## Finding a crystal with a set mean nearest-neighbour distance among crystals of two elements

This search runs through 10 crystals of two elements one by one. It stops at a mean nearest-neighbour distance of 2.29 Å, within 0.04 Å. All calculations use PBEsol+D3(BJ) in SIESTA.

The mean atomic mass of all candidates is already at hand:

```json
[
  {"candidate": "GaP", "structure": "zinc blende", "mean atomic mass (u)": 50.35},
  {"candidate": "SiO2", "structure": "P6_222", "mean atomic mass (u)": 20.03},
  {"candidate": "Mg2Si", "structure": "antifluorite", "mean atomic mass (u)": 25.56},
  {"candidate": "Mg3Sb2", "structure": "P-3m1", "mean atomic mass (u)": 63.29},
  {"candidate": "SnS2", "structure": "Fd-3m", "mean atomic mass (u)": 60.94},
  {"candidate": "Cu2O", "structure": "Pn-3m", "mean atomic mass (u)": 47.70},
  {"candidate": "ZnTe", "structure": "wurtzite", "mean atomic mass (u)": 96.49},
  {"candidate": "MgTe", "structure": "rock salt", "mean atomic mass (u)": 75.95},
  {"candidate": "MgS", "structure": "zinc blende", "mean atomic mass (u)": 28.18},
  {"candidate": "MgSe", "structure": "P6_3mc", "mean atomic mass (u)": 51.64}
]
```

The choice is guided by earlier results for crystals of two elements. There, a higher mean atomic mass usually means a larger mean nearest-neighbour distance. Candidate one is SiO2. Result: 1.62 Å. This undershoots. The search turns to SnS2, whose mean atomic mass is higher at 60.94 u. The result is 2.57 Å. A straight line through the last two results puts the target at a mean atomic mass of about 48.88 u. Of the remaining candidates, Cu2O comes nearest, at 47.70 u. It gives 1.82 Å. A straight line through the last two results points to a mean atomic mass of roughly 56.00 u. Among those left, MgSe is nearest with 51.64 u. Its result is 2.56 Å. That is too high. The next candidate has a lower mean atomic mass: GaP, at 50.35 u. It gives 2.35 Å. The search is complete, with five runs made in total. It did not find the wanted crystal. Its mean atomic mass should be between 47.70 u and 50.35 u, judging by the results and the search rule. The untried candidates all lie outside that range. GaP's result of 2.35 Å was the closest.